Using PBEsol in Quantum ESPRESSO, I searched for the thickness of a hydrogen-capped film with (001) faces that brings the minimum direct gap of Si (diamond) to 0.993 eV, within 0.070 eV. Runs can be done at 4.1, 8.2, 12.2 and 16.3 Å and at no other setting.

I began with a run at 4.1 Å and got 2.408 eV. The first run, made at the limit of the available settings, produced a value that was too high. All remaining candidates therefore lay on one side of it, and of these I took 12.2 Å, which gave 0.975 eV. Since this lies within the tolerance, no further runs were needed. The search took two runs in total.